The question considered is which pressure brings the minimum direct gap of ZnS (zinc blende) to 3.536 eV, with a tolerance of 0.020 eV. It is answered by HSE06@PBE calculations in GPAW. The geometries used here were obtained from an earlier relaxation with PBE. The search is restricted to the computed settings, namely 0, 2, 4 and 6 GPa.

At 0 GPa, the initial calculation yields 3.153 eV. A value that is too low at the outermost setting leaves only one direction open. This was the outcome of the first run, and the search continued with 2 GPa, which gave 3.292 eV. A linear estimate from the last two results places the target near 5.5 GPa. The closest setting, 6 GPa, gives 3.533 eV. This is within the tolerance, and the search ends here.